Among 9 films that contain aluminium, one with an electron affinity of 4.20 eV, within 0.05 eV, is sought. Candidates are calculated one at a time with optB88-vdW in SIESTA 5.4.2. All structures had first been relaxed, using PBE.

Earlier calculations give the band gap of each candidate:

```
candidate	crystal structure	film	band gap (eV)
ScAlGaN3(010)	Imm2	4.4 Å	1.920
Al5Sb2P3(11-20)	R3m	8.2 Å	0.961
Al2Ga3P5(11-20)	R3m	5.8 Å	0.595
AlGaInP3(010)	Imm2	6.0 Å	0.525
AlCuO2(11-20)	P6_3/mmc	5.8 Å	1.663
AlGa2As3(010)	Imm2	12.2 Å	1.092
AlGa2SbAs2(11-20)	P3m1	4.2 Å	1.551
AlGa2As2N(010)	Imm2	7.7 Å	0.210
Al2GaP3(010)	Cc	17.5 Å	1.189
```

Earlier results for films that contain aluminium show that those with a larger band gap mostly have lower values of electron affinity. This guides the choice. The search starts with Al2Ga3P5(11-20): 5.03 eV. This is more than the target, which points toward a larger band gap. AlGa2As3(010), with 1.092 eV, gives 4.12 eV. Linear estimate from the last two results: a band gap of about 1.048 eV. Next is Al5Sb2P3(11-20), nearest at 0.961 eV, giving 4.18 eV. Being close enough to 4.20 eV, this crystal ends the search.